**Picking one of the crystals of space group I-4 by its lattice parameter a**

Question: which of 12 crystals of space group I-4 reaches a lattice parameter a of 5.7364 Å, within 0.0600 Å? Candidates are taken one by one and calculated with optB86b-vdW in VASP 6.6.1.

For every candidate the mean atomic mass is known in advance. It is given in the table below.

```
candidate,mean atomic mass (u)
LaYV2O8,38.1
Be2SiSnP4,36.1
ZrHfV4H8,34.4
Si2GeSnN4,37.9
Al2GaInN4,36.8
Cu2ZnSnS4,54.9
LiAgB2Se4,56.5
LiAgB2Te4,80.9
LiAgB2S4,33.1
AlGaInBiSb4,113.4
BAsO4,25.0
LiAgB2O4,25.1
```

The choice is guided by a trend seen earlier for crystals of space group I-4. Those with a higher mean atomic mass mostly show a larger lattice parameter a.

1. Candidate 1 is Al2GaInN4. The calculation gives 4.5858 Å.
2. Since the value lies below the target, we take LiAgB2Te4, whose mean atomic mass is higher at 80.9 u. Its result is 6.1252 Å.
3. That is above the target, so the next candidate has a lower mean atomic mass: LiAgB2Se4, at 56.5 u. It gives 5.7375 Å.

Since this lies within the tolerance, the search ends with this crystal.